### Selecting from crystals of space group P4/nmm by band gap

The search covers 10 crystals of space group P4/nmm. Sought: a band gap of 2.8 eV within 0.2 eV, calculated with HSEsol in VASP, one candidate per run. Geometries come from an earlier relaxation with PBE. Each candidate's mean atomic mass is already available:

\begin{tabular}{lr}
\hline
candidate & mean atomic mass (u) \\
\hline
LaOF & 58.0 \\
ZrSnTe & 112.5 \\
RbCuTe & 92.2 \\
WS3 & 70.0 \\
ZrGeTe & 97.2 \\
LaClO & 63.5 \\
SrTiSnPbO6 & 55.7 \\
MgPbO2 & 65.9 \\
LaZnSbSe & 101.3 \\
LaIO & 93.9 \\
\hline
\end{tabular}

Among crystals of space group P4/nmm, those with a higher mean atomic mass have mostly had a smaller band gap in earlier results. The choice follows this trend. Starting with LaZnSbSe, the band gap comes out as 0.0 eV. A lower mean atomic mass should raise the result. Candidate WS3 (70.0 u) gives 0.0 eV. Being below the target, this result points to a crystal with a lower mean atomic mass. SrTiSnPbO6, whose mean atomic mass is 55.7 u, gives 3.3 eV. From a linear estimate the target lies at a mean atomic mass of about 57.9 u. LaOF, with 58.0 u, comes nearest of those left and gives 6.1 eV. The result for LaOF moved away from the target, against the rule of thumb. The mean atomic mass is not all that counts. Since the value is above the target, MgPbO2 follows, with its higher mean atomic mass of 65.9 u. It gives 2.8 eV. That matches the target within tolerance. The search ends with this crystal.